The question addressed here is what strain along [100] under uniaxial stress gives HgBr (I4/mmm) a volume per atom of 31.483 Å³, allowing a deviation of 0.010 Å³. It is answered by calculations with MACE-MPA-0+D3(BJ) in MACE. Results can be obtained at -1.6, -0.8, 0, +0.8 and +1.6 %, but not at intermediate or further settings.

Starting at 0 %, the calculation returns 31.578 Å³. The result up to this point is too high. Given that stretching a crystal usually gives it more volume, the setting −1.6 % is taken next, and it gives 31.478 Å³. This agrees with the target of 31.483 Å³ within the tolerance, and the search ends after two runs. An interpolation between the runs places the exact target of 31.483 Å³ near −1.520 %.